### Tuning the in-plane stress of KNbO3 (R3m) by biaxial strain in the (0001) plane

This entry tracks a search for the biaxial strain in the (0001) plane that brings the in-plane stress of KNbO3 (R3m) to 4.830 GPa, within 0.600 GPa, using r2SCAN calculations in the unnamed code. Calculations are available only at the following settings: -2, -1, +1 and +2 %.

The first run, at -1 %, gives -3.057 GPa.

The value so far is too low. Since more stretching needs more tensile stress, the next setting to try is +1 %, which gives 2.748 GPa.

A straight-line estimate through the last two runs lands at about +1.7 %. Since +2 % is the nearest available setting, that was run next, giving 5.188 GPa.

The search is finished: the result lies within the tolerance, reached in three runs.